The aim is to find which of 13 crystals of three elements has a Debye temperature of 381.43 K, within 30.00 K. The Debye temperature is calculated with PET-OMAD-S in UPET 0.3.1, one candidate at a time.

The table below gives the volume per atom of each candidate, taken from earlier calculations.

```
candidate	volume per atom (Å³)
Hf3CN2 (I4/mmm)	11.65
Al2BP3 (Imm2)	17.14
TaSiGe (P4/nmm)	15.84
ZrPdSi (half-Heusler)	18.28
YTi3N4 (Pm-3m)	10.56
MgPb3S4 (R-3m)	23.55
Cd2As3P (C2)	23.94
Al4AsP3 (Pm)	21.66
Ba2SbCl (R-3m)	38.60
B3P2N (Imm2)	9.52
Ag2W3O9 (P-3m1)	12.38
Sc3GaN4 (Cmmm)	10.74
NbGaTe2 (P-3m1)	24.23
```

Among crystals of three elements, a larger volume per atom has mostly gone together with a lower Debye temperature in earlier results, and the search uses this as a guide.

The first calculation, for MgPb3S4, yields a Debye temperature of 227.64 K.

Since the last result is too low, ZrPdSi is chosen next for its smaller volume per atom of 18.28 Å³. The calculation gives 353.81 K.

This crystal is therefore the one that was looked for, and the search ends here.